## Finding the pressure that gives PdTe2 (CdI2 type) the wanted volume per atom

At which pressure does the volume per atom of PdTe2 (CdI2 type) reach 22.38 Å³, within 0.10 Å³? To answer this, we ran r2SCAN calculations in GPAW. Runs exist for 0, 2, 4, 6 and 8 GPa and for no other settings.

The search begins at 0 GPa, with a result of 24.87 Å³. The value so far is too high. Since pressure lowers the volume per atom, the next setting to try is 4 GPa, which gives 23.39 Å³. A linear estimate from the last two runs points to about 6.7 GPa. We use 6 GPa, the closest setting available, and get 22.87 Å³. The last two points, joined by a straight line, hit the target at about 7.9 GPa. At 8 GPa, the nearest setting on offer, the result is 22.43 Å³. This lands within the tolerance around the target of 22.38 Å³, so no further runs are needed.